Volume per atom of AlP (zinc blende) versus biaxial strain in the (110) plane: search for a target value

For AlP (zinc blende), the biaxial strain in the (110) plane giving a volume per atom of 21.14 Å³ (within 0.07 Å³) is determined by GFN1-xTB calculations in tblite. The available settings are limited to -2.4, -1.2, 0, +1.2 and +2.4 %.

At 0 %, the first run yields 21.49 Å³.

Because stretching a crystal usually gives it more volume, a value that is too high points to the next setting, -1.2 %. It gives 21.16 Å³.

The result meets the target of 21.14 Å³ within tolerance, so the search stops here, after two runs.